The volume per atom of PtSn (NiAs type) is to be brought to 19.79 Å³, within 0.04 Å³, by adjusting the pressure. Each run is a PBEsol calculation in VASP. Runs can be performed only at 0, 2, 4 and 6 GPa.

A first run at 0 GPa gives 20.04 Å³.

Given that pressure lowers the volume per atom, a value that is too high points towards 4 GPa. The run at that setting gives 19.54 Å³.

The straight line through the two most recent results meets the target at about 2.0 GPa. The nearest possible setting is 2 GPa, and it gives 19.78 Å³.

This falls within the tolerance of the target, so the search ends.